Which of the crystals that contain sulfur has the isotopically pure lattice thermal conductivity at 300 K we need

Among 12 crystals that contain sulfur, the aim was to find one whose isotopically pure lattice thermal conductivity at 300 K is 2.9 W/(m K), give or take 0.4 W/(m K). Each candidate was calculated in turn with PBEsol, using the unnamed code.

We already have the mean atomic mass for all of them, as listed here.

```json
[
  {"candidate": "Zn4S3O", "structure": "P6_3mc", "mean atomic mass (u)": 46.71},
  {"candidate": "Mg2CdSeS2", "structure": "Cmc2_1", "mean atomic mass (u)": 50.69},
  {"candidate": "BaS3", "structure": "P-42_1m", "mean atomic mass (u)": 58.38},
  {"candidate": "Hg6SeS5", "structure": "P3m1", "mean atomic mass (u)": 120.23},
  {"candidate": "Mg2SeS", "structure": "I-42d", "mean atomic mass (u)": 39.91},
  {"candidate": "CuBiS2", "structure": "Pnma", "mean atomic mass (u)": 84.16},
  {"candidate": "Hg3TeSeS", "structure": "Imm2", "mean atomic mass (u)": 140.07},
  {"candidate": "CuPS", "structure": "Pnma", "mean atomic mass (u)": 42.19},
  {"candidate": "CdZnS2", "structure": "I-42d", "mean atomic mass (u)": 60.48},
  {"candidate": "GaCuHg2S4", "structure": "I-4", "mean atomic mass (u)": 82.84},
  {"candidate": "BeHg2S3", "structure": "Imm2", "mean atomic mass (u)": 84.40},
  {"candidate": "ZnCd2S3", "structure": "P3m1", "mean atomic mass (u)": 64.40}
]
```

Among crystals that contain sulfur, a higher mean atomic mass usually goes with a lower isotopically pure lattice thermal conductivity at 300 K, at least in earlier results. That steered which candidates I picked. For BeHg2S3, the first candidate, the isotopically pure lattice thermal conductivity at 300 K came out as 2.0 W/(m K). That is too low, so the next candidate had a lower mean atomic mass: CuBiS2, at 84.16 u. It gave 2.7 W/(m K). This crystal fits the target, so no further candidates needed checking.